### Searching single layers for a target maximum atomic spin moment

The goal is to find, among 11 single layers, one with a maximum atomic spin moment of 0.39 μB ± 0.06 μB. Each candidate is calculated with revPBE in GPAW. Structure relaxation was done earlier, with PBE. The density of states near the Fermi level of each candidate is known from earlier calculations:

| candidate | DOS within 0.2 eV of the Fermi level (states/eV per atom) |
|---|---|
| Fe2SbPSe6 | 0.80 |
| VMo2S6 | 0.33 |
| Ti2ReSn2Se10 | 0.53 |
| V2SbPSe6 | 0.78 |
| VSnSe3S | 0.46 |
| V2WS6 | 0.48 |
| CoCuTeSe | 0.86 |
| CoNiTeSe | 0.94 |
| VSn2S6 | 0.36 |
| VWSe2S2 | 0.41 |
| Hf2VS6 | 0.49 |

Earlier results for single layers show that those with a higher density of states near the Fermi level mostly have a larger maximum atomic spin moment. This guides the choice of the next candidate.

We start with V2SbPSe6. Its maximum atomic spin moment comes out as 1.87 μB. The result is above the target. We move to a lower density of states near the Fermi level and try VMo2S6 (0.33 states/eV per atom), which gives 0.35 μB. With this result, the sought crystal is found and the search is complete.